We calculate the minimum direct gap of GeO2 (rutile) with PBE+SOC in FLEUR MaX-R8.1 at several values of the pressure until it equals 1.923 eV within 0.030 eV. Each structure was first relaxed with PBEsol. Runs can be made at 0, 3, 6, 9 and 12 GPa only.

First, at 9 GPa, the result is 2.071 eV. This is too high. To find the direction, a second run at 3 GPa gives 1.776 eV. The last two runs, joined by a straight line, point to about 6.0 GPa. At 6 GPa, the closest available, the result is 1.925 eV. This lies within the tolerance. Done after three runs.